Finding the pressure that sets the volume per atom of IrO2 (rutile)

The goal is a volume per atom of 10.61 Å³ for IrO2 (rutile), within 0.01 Å³. We vary the pressure and calculate with PBEsol in VASP. Calculations are available only at 0, 2, 4 and 8 GPa.

A first run at 4 GPa yields 10.47 Å³.

So far the value is too low. The next setting is 0 GPa, chosen because pressure lowers the volume per atom. It gives 10.61 Å³.

The target is reached within the tolerance. In total, two runs were made.